Finding the biaxial strain in the (110) plane that gives InP (zinc blende) a target band gap

We look for the biaxial strain in the (110) plane at which InP (zinc blende) has a band gap of 0.57 eV, within 0.02 eV, using G0W0@PBE calculations in VASP 6.6.1. Before these calculations, the crystal structures had been relaxed with PBE. Calculations are available only at the following settings: -1.2, 0, +1.2 and +2.4 %.

Starting at 0 %, the run gives 0.95 eV. Since the result is too high and one run cannot tell the direction, a second run follows at +1.2 %. It gives 0.76 eV.

The last two runs, joined by a straight line, point to about +2.4 %. The run at +2.4 %, the nearest setting, gives 0.56 eV. That falls within the tolerance, which ends the search. It took three runs in total.